Using VASP 6.6.1 and PBEsol, we sought the share of Ca replaced by Sr at which the Grüneisen parameter of Ca (fcc) comes to 0.977, with a tolerance of 0.004. No setting other than 0, 25, 50, 75 and 100 % can be run.

First result: 1.066, at 0 %. Since the first run was already at an end of the range and came out too high, all remaining settings lie on one side. 50 % is next and gives 1.022. Still short of the target after the last step, we go further to 100 %, which yields 0.978. The target, 0.977, is met within tolerance, and the search ends.